## Finding the biaxial strain in the (0001) plane that gives Zr (hcp) a target mean nearest-neighbour distance

This search looks for the biaxial strain in the (0001) plane that brings the mean nearest-neighbour distance of Zr (hcp) to 3.07 Å, to within 0.01 Å, using PBEsol calculations in GPAW. The workflow accepts -3.6, -2.4, -1.2 and 0 % as settings and no others.

The first run, at 0 %, gives 3.15 Å. -2.4 % is chosen next because the value is too high and stretching a crystal usually moves its atoms apart. The calculation returns 3.10 Å. The linear estimate from the last two runs is about -3.8 %. The run at -3.6 %, the closest available setting, gives 3.07 Å. The target of 3.07 Å is met within the tolerance after three runs.